### Identifying a crystal with the required formation energy from among crystals that contain zirconium

The task is to find which of 13 crystals that contain zirconium has a formation energy of -0.48 eV/atom, to within 0.10 eV/atom. The formation energy is calculated for one candidate at a time with MACE-MPA-0 in MACE 0.3.16. The volume per atom of each candidate is known from earlier calculations and is listed below.

```
candidate	structure	volume per atom (Å³)
ZrSnPb2O6	R3m	14.802
Zr6SiGeO16	C2	11.298
ZrZn4Bi2As2	P4/mmm	23.521
Zr3MoN2	Imm2	15.269
Mg2ZrSnO6	Fm-3m	13.500
Sr2ZrSnO6	Pmm2	14.344
SrZrN2	R-3m	14.709
ZrRuPb2O6	P4mm	14.080
ZrHfV2Si4	Pmm2	15.658
Zr3TiO8	Amm2	11.457
ZrHf2NbSe8	P-4m2	23.466
ZrSnO3	P4mm	15.208
CaZrSnPbO6	F-43m	14.174
```

In crystals that contain zirconium, earlier calculations show the formation energy tending to be higher when the volume per atom is larger. Candidates are chosen with this in mind. The first calculation, for Zr3MoN2, yields -1.03 eV/atom. The value falls short of the target. We therefore moved to ZrHfV2Si4, whose volume per atom is larger at 15.658 Å³, and obtained -0.43 eV/atom. The result lies within tolerance of the target of -0.48 eV/atom, so the search closes with this crystal.